Let's find, for CoSi2 (fluorite), the biaxial strain in the (001) plane at which the in-plane stress is 3.683 GPa, allowing 0.400 GPa either way. The calculations are done with RPBE in SIESTA 5.4.2. The runs available to us cover -2, -1, +1 and +2 %, and nothing in between.

Our first run is at −2 %, and it returns −3.729 GPa. So far the result is too low. We know that more stretching needs more tensile stress. That points us to +1 %, which comes out at 1.973 GPa. A linear estimate from the last two runs points to about +1.9 %. Taking the nearest available setting, +2 %, we get 3.875 GPa. That is within the tolerance, so we stop.